### Value of biaxial strain in the (0001) plane giving a required mean nearest-neighbour distance for Ca2AlCd2As (P-6)

For Ca2AlCd2As (P-6), the biaxial strain in the (0001) plane is varied until the mean nearest-neighbour distance is 2.9160 Å within 0.0010 Å. All runs use PET-OMat-S in UPET. The available settings are limited to -1, -0.5, 0, +0.5 and +1 %.

First run at 0 %: 2.9228 Å. So far the result is too high, and because stretching a crystal usually moves its atoms apart, the search moves to -1 %: 2.9088 Å. A straight line through the last two runs reaches the target at about -0.49 %. The nearest available setting, -0.5 %, gives 2.9158 Å. That is close enough to the target, so the search stops here.